### Finding the right biaxial strain in the (0001) plane for a chosen volume per atom in ZnHgSeS (P3m1)

At which biaxial strain in the (0001) plane does the volume per atom of ZnHgSeS (P3m1) reach 24.729 Å³, to within 0.070 Å³? Calculations with PBE in VASP can answer that. Here the choice is restricted: a run can be set up at -4.5, -3, -1.5 and 0 %, but nowhere else.

Starting at 0 %, the calculation gives 25.203 Å³.

The result so far is too high, and physics points the way: stretching a crystal usually gives it more volume. Moving accordingly to -1.5 % gives 24.713 Å³.

That meets the target within the tolerance, so no further runs are needed.